At what strain along [001] under uniaxial stress does the phonon-limited electron mobility at 300 K across the stress of C (diamond) come to 1919 cm²/(V s), give or take 60 cm²/(V s)? This search answers the question with PBEsol calculations run in Quantum ESPRESSO. Mobilities combine HSE06 bands (VASP) with GGA electron–phonon couplings (Quantum ESPRESSO). Runs are available at -1, 0, +1 and +2 % and at no other settings.

A first calculation at +2 % returns 1516 cm²/(V s).

With the starting setting at the edge of what is available and its result below the target, the search can only proceed in one direction. It moves to +1 %, where the calculation returns 1530 cm²/(V s).

The result moved the right way but is still short of the target, so we go on to −1 %, which gives 2802 cm²/(V s).

The linear estimate from the last two runs is about +0.4 %. The nearest setting we can use is 0 %, and it gives 1880 cm²/(V s).

This is within the tolerance, so the search is complete.